# Searching among crystals that contain indium for a crystal with a set band gap

Using r2SCAN+D3(BJ)-ATM in the unnamed plane-wave code, I calculate the band gap of 10 crystals that contain indium one at a time until one reaches 0.591 eV within 0.090 eV.

The table below lists the mean atomic mass of each candidate, which is already known.

| candidate | structure | mean atomic mass (u) |
|---|---|---|
| AlGa2InP4 | Amm2 | 51 |
| Ga2InAs3 | Imm2 | 80 |
| GaInSbP | R3m | 84 |
| GaInAg2O4 | C2/m | 58 |
| InS | Pnnm | 73 |
| GaInS3 | Cmc2_1 | 56 |
| InCuTe2 | I-42d | 108 |
| Ga2In2BiSbAs2 | Pm | 106 |
| AlInCdO4 | R3m | 45 |
| GaInF6 | R-3 | 37 |

Earlier results for crystals that contain indium show that those with a higher mean atomic mass mostly have a smaller value of band gap. I use this to choose the next candidate. The search begins with Ga2In2BiSbAs2. Its band gap is 0.000 eV. Since this falls short, the next candidate should have a lower mean atomic mass. I choose GaInSbP, at 84 u, and get 0.000 eV. Too low, so I move to a lower mean atomic mass and pick Ga2InAs3 (80 u). The result is 0.595 eV. This crystal meets the target, and I end the search.